Tuning the density of CoGe (P2_13) through the biaxial strain in the (111) plane

At what biaxial strain in the (111) plane does the density of CoGe (P2_13) reach 8.574 g/cm³, within 0.010 g/cm³? Calculations with optPBE-vdW in VASP 6.6.1 answer the question. The calculations could be run only at -0.75, 0, +0.75 and +1.5 %.

A first run at 0 % returns 8.657 g/cm³. The value stands too high at this point. Because stretching a crystal usually lowers its density, the right move is clear. The search goes to +0.75 %. There it finds 8.568 g/cm³. That counts as a match for 8.574 g/cm³. The search stops after two runs.